## The biaxial strain in the (11-20) plane required for a target volume per atom of AuSn (NiAs type)

At which biaxial strain in the (11-20) plane does the volume per atom of AuSn (NiAs type) reach 23.24 Å³, within 0.03 Å³? r2SCAN calculations in the unnamed plane-wave code answer this. Calculations are available only at the following settings: -1.6, -0.8, 0, +0.8 and +1.6 %.

The search begins at 0 %, with a result of 22.96 Å³. Because stretching a crystal usually gives it more volume and the value so far is too low, +0.8 % is the setting to try next. It gives 23.10 Å³. By a linear estimate, the target lies at about +1.60 %. The next run uses the nearest available setting, +1.6 %, and gives 23.22 Å³. This meets the target of 23.24 Å³: +1.6 % gives 23.22 Å³, after three runs.